The task is to find the strain along [010] under uniaxial stress that gives Ge4Se3S (P2_1) a minimum direct gap of 0.928 eV, to within 0.006 eV. The runs use LDA in GPAW 26.7.0. The geometries come from an earlier relaxation with rev-vdW-DF2. Calculations are available only at the following settings: -2.4, -1.2, 0, +1.2 and +2.4 %.

At -2.4 %, the result is 0.827 eV.

Starting at an extreme setting gave a value below the target. The remaining candidates therefore all lie on one side, and 0 % is tried next. The result is 0.908 eV.

Moving further in the same direction, to +2.4 %, gives 0.940 eV.

From the last two runs, a linear estimate gives about +1.5 %. The closest available setting, +1.2 %, yields 0.924 eV.

Here the result meets the tolerance, and the search ends.